Determination of the pressure at which TiCr3Mo4N8 (P3m1) attains a target density

It was to be determined at which pressure the density of TiCr3Mo4N8 (P3m1) comes to 7.824 g/cm³ within 0.008 g/cm³. Calculations were performed with MACE at the MACE-MPA-0 level. No runs can be carried out except at 0, 2, 4, 6 and 8 GPa.

The starting point was 0 GPa, for which 7.703 g/cm³ was found. So far the result is too low. It is known that pressure raises the density. Accordingly, 4 GPa is chosen as the next setting, and 7.787 g/cm³ is obtained. The last two results, joined by a straight line, place the target at about 5.8 GPa. At 6 GPa, the nearest setting available, 7.828 g/cm³ was obtained. This lies within the tolerance, and the search is ended.